**Search over share of Ga replaced by Al for a chosen mean nearest-neighbour distance in Ga2BP3 (Pm)**

For Ga2BP3 (Pm), the share of Ga replaced by Al giving a mean nearest-neighbour distance of 2.1394 Å within 0.0008 Å is sought by calculation (SevenNet-0+D3(BJ), SevenNet). Only the following settings are open for runs: 0, 25, 50, 75 and 100 %.

Starting at 25 %, the result is 2.1334 Å. With the value too low and only one run so far, the next run is at 75 %. It gives 2.1398 Å.

That meets the target 2.1394 Å within tolerance. Search stopped after two runs. Interpolation between runs puts exactly 2.1394 Å at about 71.9 %.